Here is the question. At which share of P replaced by N does the lattice parameter a of BP (zinc blende) reach 4.16 Å, within 0.05 Å? We answer it with PET-OMat-S calculations in UPET 0.3.1. There are runs at 0, 25, 50, 75 and 100 %. Those are the only settings we can use.

We start at 100 %. The result is 3.62 Å. At the extreme setting used first, the computed value is too low. The remaining settings lie on a single side, and 75 % is taken next. It gives 3.89 Å.

The last two runs define a straight line. That line reaches the target around 50 %. So we go to 50 %, which gives 4.13 Å. That is close enough to the target. The search took three runs.

This table puts every run from the text in one place. It keeps the order in which they ran.

```
share replaced (%)  a (Å)
100                  3.62
75                   3.89
50                   4.13
```